At which biaxial strain in the (001) plane does the maximum zone-centre phonon frequency without LO shift of AlCu (P4/mmm) reach 282.16 cm⁻¹, within 0.60 cm⁻¹? We answered this with calculations using vdW-DF-cx in SIESTA 5.4.2. The available runs are restricted to 0, +0.75, +1.5 and +2.25 %, and intermediate settings were not computed.

The search began at +2.25 %, where the value is 269.01 cm⁻¹.

With the first run at an extreme setting giving too low a value, there was only one way to go, and +0.75 % was run next, giving 278.61 cm⁻¹.

The last two runs, joined by a straight line, suggest roughly +0.20 %, and the nearest setting we could use, 0 %, yields 281.79 cm⁻¹.

With this the target of 282.16 cm⁻¹ is met within the tolerance, and the search is complete.